Using VASP and PBEsol, we sought the biaxial strain in the (110) plane at which the strain normal to the plane of SiGeO4 (I-4) comes to 0.688 %, with a tolerance of 0.100 %. The calculations are limited to -2.4, -1.2, +1.2 and +2.4 %.

At -2.4 %, the starting value is 1.276 %. -1.2 % is run next, because the value is too high and a crystal that is stretched in a plane usually gets thinner across it. It gives 0.622 %. The result is within tolerance, which ends the search after two runs.